We seek the strain along a shortest lattice vector under uniaxial stress that brings the ionisation energy of MnI2 (single layer) to 5.34 eV. The tolerance is 0.01 eV. Calculations use PBEsol in GPAW 26.7.0. Calculations are available only at -2, -1, 0, +1 and +2 %.

The first run, at +1 %, gives 5.39 eV.

Too high so far. With one run, the way is unclear. We test 0 %, which gives 5.33 eV. It matches the target of 5.34 eV within the tolerance. No further runs are needed.